Search among 8 crystals that contain tantalum for an effective hole mass of 0.81 mₑ, within 0.05 mₑ. Each effective hole mass is calculated separately, with optB88-vdW in SIESTA. From earlier calculations, the minimum direct gap is known for every candidate. It is listed below.

```
candidate,minimum direct gap (eV)
Li2TaVO6 (R3),2.5
Ta2O5 (Pmm2),2.6
Li2TaNbO6 (R3),3.4
TaBiBr8 (P2/m),0.7
LiTaNbAgO6 (C2),2.6
TaSbN2O (Fmmm),0.3
Ta2Sn2Pb4O13 (Imm2),1.8
KLiTaNbO6 (C2),3.7
```

Earlier results for crystals that contain tantalum show a trend. Those with a larger minimum direct gap mostly have a larger effective hole mass. This guides the choice.

TaSbN2O is calculated first. It gives 0.14 mₑ.

The last result is too low. So a crystal with a larger minimum direct gap is next: Ta2Sn2Pb4O13, with 1.8 eV. It gives 1.36 mₑ.

The last two results define a straight line. It meets the target near a minimum direct gap of 1.1 eV. Closest left: TaBiBr8, at 0.7 eV, giving 0.83 mₑ.

The result is within the tolerance. The search ends with this crystal.